Finding the strain along [100] under uniaxial stress that gives Ni3Cu3Sn2 (Pm) a chosen mean nearest-neighbour distance

The task is to find the strain along [100] under uniaxial stress at which the mean nearest-neighbour distance of Ni3Cu3Sn2 (Pm) reaches 2.5652 Å, within 0.0010 Å. Calculations with PBEsol in the unnamed plane-wave code answer it. Settings are fixed in advance. They are -2, -1, 0, +1 and +2 %, and runs are possible at these only.

The search starts at -2 %. The result is 2.5386 Å. So far the result is too low. Since stretching a crystal usually moves its atoms apart, the search moves to 0 %. That run gives 2.5576 Å. A straight line through the last two runs reaches the target at about +0.8 %. The nearest available setting is +1 %. It gives 2.5627 Å. The value moved toward the target but stopped short. So the next run goes further, to +2 %. The result is 2.5651 Å. The result meets the target of 2.5652 Å within the tolerance. The search stops after four runs.